Calculations with PBEsol in VASP were used to find the biaxial strain in the (010) plane at which B6PN5 (Cm) has a mean nearest-neighbour distance of 1.6067 Å, within 0.0020 Å. The settings at which runs are possible are limited to -2, -1, 0, +1 and +2 %.

At 0 %, the first run gave 1.5967 Å.

It is known that stretching a crystal usually moves its atoms apart. With the current value too low, the search was therefore moved to +1 %, where 1.6070 Å was found. The target of 1.6067 Å is met within the tolerance, so no further runs were needed.